Finding the strain along [001] under uniaxial stress that gives CdSnSe2 (P4/mmm) a chosen transverse strain

For CdSnSe2 (P4/mmm), the task is to find the strain along [001] under uniaxial stress at which the transverse strain equals 0.234 % to within 0.040 %. The runs below are PBE calculations done in ABINIT 10.8.3. Calculations are available at -2.4, -1.2, +1.2 and +2.4 % and at no other settings.

At -2.4 %, the first run gives a value of 0.449 %.

To correct a value that is too high, we use the fact that a crystal that is stretched in one direction usually shrinks across it. This leads to -1.2 %, and the run gives 0.217 %.

Since this is close enough to 0.234 %, the search is complete.